Matching a target density within crystals that contain copper

Which of 14 crystals that contain copper reaches a density of 6.2 g/cm³ within 0.2 g/cm³? We answer this by calculating each candidate in turn with MACE-MPA-0 in MACE.

The table lists the mean atomic mass of each candidate, which is already known.

| candidate | mean atomic mass (u) |
|---|---|
| Al2CuRh (P4mm) | 55 |
| Zr4CoCu (I422) | 81 |
| KVCu3S4 (P-43m) | 45 |
| CuBiSe2 (R3m) | 108 |
| GaInCu2Se4 (I-4) | 78 |
| Co2NiCu (P-6m2) | 60 |
| CuAuSn2 (P-6m2) | 124 |
| InCu (P-3m1) | 89 |
| BaYCu2O5 (P4/mmm) | 48 |
| Cu4SiGeSn2O12 (R3) | 39 |
| Mg5CuO6 (Cmmm) | 23 |
| CoCu (R-3m) | 61 |
| Ga2Cu3 (R-3m) | 66 |
| NiCu2Sn (Heusler) | 76 |

The search draws on earlier results for crystals that contain copper, in which the density is mostly higher where the mean atomic mass is higher.

Our first calculation, on InCu, returns 7.8 g/cm³. Since the value lies above the target, we choose a lower mean atomic mass and calculate Ga2Cu3 (66 u), which gives 8.1 g/cm³. Ga2Cu3 breaks the rule of thumb, since its result moves away from the target. Other factors besides the mean atomic mass matter, so the search continues. Since the value lies above the target, we choose a lower mean atomic mass and calculate Cu4SiGeSn2O12 (39 u), which gives 6.2 g/cm³. With this result the search finds its crystal and stops after three runs.